Y2CdP2Br2 (R3m): volume per atom controlled by biaxial strain in the (0001) plane

The volume per atom of Y2CdP2Br2 (R3m) is to be brought to 28.8 Å³, within 0.1 Å³, by varying the biaxial strain in the (0001) plane. Each run is a PET-MAD-S 1.6 calculation in UPET 0.3.1. Only the settings -1.5, -0.75, 0, +0.75 and +1.5 % are available for runs.

At 0 % the first run gives 29.4 Å³. -0.75 % is chosen next, because the value is too high and stretching a crystal usually gives it more volume. It gives 29.1 Å³. A straight line through the last two runs reaches the target at about -1.50 %. The nearest available setting is -1.5 %, which gives 28.8 Å³. This matches the target of 28.8 Å³ within the tolerance, so the search ends after three runs.